Screening films that contain aluminium by electron affinity

We look for an electron affinity of 3.8 eV, within 0.1 eV, among 12 films that contain aluminium, calculating one candidate at a time with PBE in GPAW 26.7.0. All structures had first been relaxed with a separate method, PBEsol.

The table below lists the band gap of every candidate, taken from earlier calculations.

```
candidate        crystal structure    film  band gap (eV)
Al2CO(11-20)                   R3m   8.1 Å          0.180
Al2GaInS6(010)                  Cm   5.5 Å          1.842
AlIn2As3(100)                I-4m2   8.4 Å          1.028
GaAlN2(11-20)                 P3m1   4.7 Å          1.651
AlBN2(010)                  Pmc2_1  15.0 Å          2.098
AlGaB2N4(010)                   Cm   7.1 Å          2.095
Al5As4P(010)                    Cm   8.0 Å          1.148
LiAlO2(001)               P4_12_12   9.4 Å          3.870
AlGa2In3P6(100)                 C2  18.0 Å          1.276
GaAlP2(11-20)                  R3m   3.9 Å          2.092
Al3Sb2As(11-20)               P3m1   8.5 Å          0.812
AlGaBi2(11-20)                P3m1  11.2 Å          0.456
```

In earlier results for films that contain aluminium, the electron affinity mostly falls as the band gap rises, so a larger band gap points to a smaller electron affinity. This guides our choice. We start with AlGa2In3P6(100). Its electron affinity comes out as 4.0 eV. To come down, we choose GaAlN2(11-20), whose band gap is larger, at 1.651 eV. Its result is 3.8 eV. This crystal meets the target within the tolerance, and the search ends after two runs.